In this example, the strain along [0001] under uniaxial stress is sought at which the mean nearest-neighbour distance of RbLaS2 (R-3m) reaches 3.0215 Å, within 0.0007 Å. The question is answered by calculations with PBE+D3(BJ) in CP2K 2026.2. It should be kept in mind that runs are possible at -1.6, -0.8, 0, +0.8 and +1.6 % and at no other settings.

At 0 %, the first run gives 3.0178 Å.
The result obtained so far is too low. This can be corrected by using the fact that stretching a crystal usually moves its atoms apart. On that basis +1.6 % is chosen, giving 3.0252 Å.
If a straight line is drawn through the last two results, the target is reached at about +0.80 %. The run is made at the nearest available setting, +0.8 %, and gives 3.0214 Å.
The difference from the target, 3.0215 Å, is now within the tolerance, so the search can be ended.

In the following table, the runs are shown in the sequence in which they were made.

<table>
<tr><th>strain (%)</th><th>mean nearest-neighbour distance (Å)</th></tr>
<tr><td>0</td><td>3.0178</td></tr>
<tr><td>1.6</td><td>3.0252</td></tr>
<tr><td>0.8</td><td>3.0214</td></tr>
</table>